We have 11 crystals that contain caesium to choose from. We want one with a band gap of 1.81 eV, give or take 0.20 eV. Each candidate is calculated in turn with rSCAN in GPAW. The crystal structures were relaxed beforehand with a different method, PBE. For each candidate we already know the mean atomic mass. The table lists it.

```
candidate            mean atomic mass (u)
Cs2SnPbI6 (P4/m)                    135.3
Cs3CoBr5 (I4/mcm)                    95.2
CsRb3H2Br2 (I4/mmm)                  68.9
CsLiTa2O6 (R3m)                      59.8
Cs2NaInF6 (Fm-3m)                    51.8
Cs2TeCl6 (Fm-3m)                     67.3
CsGa3 (I-4m2)                        85.5
CsCl (rock salt)                     84.2
CsK3Cl4 (Pm-3m)                      49.0
Cs2LiLaCl6 (Fm-3m)                   62.4
CsKFe4As4 (Cmmm)                     69.5
```

Among crystals that contain caesium, a higher mean atomic mass mostly goes with a smaller band gap, according to earlier results. That helps us pick the next candidate.

We start with CsCl. The result is 5.36 eV. Too high. The next candidate should have a higher mean atomic mass. We choose Cs2SnPbI6, whose mean atomic mass is 135.3 u, and get 1.22 eV. That is too low. So next we pick a crystal with a lower mean atomic mass: Cs3CoBr5, at 95.2 u. It gives 2.13 eV. So far the results point to a window. The wanted crystal should have its mean atomic mass between 95.2 u and 135.3 u. That follows from the data and from the rule we searched by. But no untried candidate sits in that window, so the search closes empty. Closest so far: Cs3CoBr5, with 2.13 eV.